The target was a density of 4.003 g/cm³ for GaP (zinc blende), with a tolerance of 0.005 g/cm³, and the setting to find was the biaxial strain in the (001) plane. All runs used PBE in ABINIT. Runs were possible at -0.8, 0, +0.8 and +1.6 % and at no other settings.

I started at +0.8 %, which gave 3.965 g/cm³. Since stretching a crystal usually lowers its density and the current value was too low, the next run went to 0 %. That run gave 4.001 g/cm³. With that run inside the tolerance, the search was complete after two runs.